This memo describes a search for the thickness of a film with (11-20) faces at which CoPdO2 (R-3m) has a density of states near the Fermi level of 0.73 states/eV per atom, within 0.02 states/eV per atom. Each run is a calculation with PBEsol in GPAW. The available settings are limited to 4.2, 5.6, 7 and 8.4 Å, and no runs are possible between or beyond them.

At 7 Å, the first calculation gives 0.58 states/eV per atom. The value is too low, and a single run does not indicate the direction. A second run at 5.6 Å therefore follows, and it gives 0.72 states/eV per atom. With this result inside the tolerance, the search for 0.73 states/eV per atom is complete after two runs.